## Finding the pressure that gives Mn2CoNi (Pmmm) a chosen maximum atomic spin moment

The aim here is to find the pressure at which Mn2CoNi (Pmmm) has a maximum atomic spin moment of 2.107 μB, within 0.020 μB. The maximum atomic spin moment was calculated with PBEsol in SIESTA. The setting can take only the values 0, 4, 8 and 12 GPa, and no other values were available for the calculations.

The search begins at 0 GPa, with a result of 2.212 μB. Because the first run was made at an extreme setting and its value came out too high, the search can move in one direction only. With 8 GPa, the result is 1.993 μB. Fitting a straight line to the last two points gives an estimate of about 3.8 GPa. The next run is at the nearest available setting, 4 GPa, and gives 2.106 μB. That result lies within the tolerance, so the search stops after three runs.